Which of 8 crystals of the NiAs type has a lattice parameter c of 5.95 Å, within 0.03 Å? To answer this, RPBE calculations are run in VASP on one candidate after another.

Each candidate's mean atomic mass is known from the outset and is listed below.

| candidate | mean atomic mass (u) |
|---|---|
| ZrGe | 81.9 |
| TiN | 30.9 |
| HfN | 96.2 |
| MoN | 55.0 |
| SiC | 20.0 |
| NbN | 53.5 |
| GaN | 41.9 |
| CrN | 33.0 |

Earlier results for crystals of the NiAs type indicate that a higher mean atomic mass mostly goes together with a larger lattice parameter c. The choice of candidates was based on this. As a starting point, ZrGe is calculated, giving a lattice parameter c of 6.88 Å. As this is above the target, the next candidate is GaN, whose mean atomic mass of 41.9 u is lower. Its calculation yields 5.14 Å. A straight line through the last two results puts the target at a mean atomic mass of about 60.5 u. Of the remaining candidates, MoN comes nearest, with 55.0 u, and it gives 5.71 Å. At this point the search comes to an end without a match. Taken together, the results so far and the rule that guided the search place the wanted crystal at a mean atomic mass between 55.0 u and 81.9 u, yet none of the candidates not yet tried falls in that interval. The closest result was that of MoN, at 5.71 Å.